## The band gap of crystals that contain germanium and the search for a match

We want a crystal with a band gap of 1.32 eV, to within 0.20 eV, from a list of 9 crystals that contain germanium. The calculations, with mBJ in VASP, go one candidate at a time. The atomic positions and cell shapes come from an earlier relaxation with r2SCAN, a different method from the one used for the values themselves.

Each candidate comes with a known mean atomic mass, as listed here.

```json
[
  {"candidate": "Ge2Sb2Te5 (Cm)", "mean atomic mass (u)": 114.09},
  {"candidate": "GeSb2Se4 (I-4m2)", "mean atomic mass (u)": 90.29},
  {"candidate": "In2Ge2O7 (C2/m)", "mean atomic mass (u)": 44.26},
  {"candidate": "Zr2SiGeO8 (Pmmm)", "mean atomic mass (u)": 34.26},
  {"candidate": "SiGeO4 (P6_3mc)", "mean atomic mass (u)": 27.45},
  {"candidate": "K2GePbO4 (C2)", "mean atomic mass (u)": 52.75},
  {"candidate": "MnGeO3 (R3c)", "mean atomic mass (u)": 35.11},
  {"candidate": "CsKGe2I6 (R3m)", "mean atomic mass (u)": 107.87},
  {"candidate": "MgCdWGeO6 (R3)", "mean atomic mass (u)": 48.92}
]
```

For crystals that contain germanium, earlier results suggest a useful rule: where the mean atomic mass is higher, the band gap is mostly smaller. This helps decide which candidate to try.

The first candidate is Zr2SiGeO8, whose band gap comes out at 2.71 eV. Too high, so we move to a higher mean atomic mass. The choice is K2GePbO4, whose mean atomic mass is 52.75 u, and its result is 4.15 eV. Against expectation, the result for K2GePbO4 is further from the target than before. The mean atomic mass is only part of the story, and the search proceeds. To bring the value down toward the target, we take CsKGe2I6, with a higher mean atomic mass of 107.87 u. Its result is 1.28 eV. The value now falls within the accepted range around the target, so this is the crystal the search was after.